### The biaxial strain in the (110) plane at which CdGeP2 (I-42d) reaches the wanted band gap

I looked for the biaxial strain in the (110) plane at which CdGeP2 (I-42d) has a band gap of 0.779 eV, within 0.010 eV. The runs used PBEsol in SIESTA 5.4.2. The calculations can only be done at 0, +0.8, +1.6 and +2.4 %, so those are the values to pick from.

First I tried +0.8 %. The result was 0.715 eV.

The value was too low. With one point I didn't know the direction, so I tried 0 %. That gave 0.776 eV.

This lies within the tolerance of the target. The search took two runs.